### Matching a desired electron affinity within films with (001) faces

Among 13 films with (001) faces, we seek one with an electron affinity of 1.7 eV to within 0.2 eV, calculating the electron affinity with r2SCAN in VASP 6.6.1 for one candidate at a time. The geometries used here were obtained from earlier relaxations with PBEsol. Previously computed values of the band gap are collected for all candidates in the following table.

| candidate | crystal structure | film | band gap (eV) |
|---|---|---|---|
| HfTiO4(001) | C2/m | 12.9 Å | 3.6 |
| TiSiO4(001) | P2_1 | 4.8 Å | 1.2 |
| Sc2GaN3(001) | I4/mmm | 19.7 Å | 0.6 |
| RhAsTe(001) | – | 12 Å, As at the surface | 0.2 |
| NaBr(001) | rock salt | 11.8 Å | 5.1 |
| SiO2(001) | P4_12_12 | 10.6 Å | 4.3 |
| HfO2(001) | I4_1/amd | 5.2 Å | 4.4 |
| Si3Ge2(001) | C2/m | 5.3 Å, H-capped | 2.5 |
| SnO2(001) | rutile | 8.0 Å | 1.0 |
| SrO(001) | rock salt | 15.4 Å | 3.0 |
| CaO(001) | rock salt | 7.2 Å | 3.3 |
| PtSb2(001) | Pa-3 | 6.5 Å | 0.3 |
| TiMoN2O2(001) | C2/m | 12.6 Å | 1.6 |

Previous results for films with (001) faces reveal an inverse correlation: those with a larger band gap mostly exhibit a smaller electron affinity. This informs the order of evaluation. For the first candidate, HfTiO4(001), the calculated electron affinity is 3.4 eV. Since the result lies above the target, the next candidate should have a larger band gap. The choice is NaBr(001) (5.1 eV), giving 1.6 eV. Agreement with 1.7 eV is achieved within the tolerance, identifying this crystal as the one sought.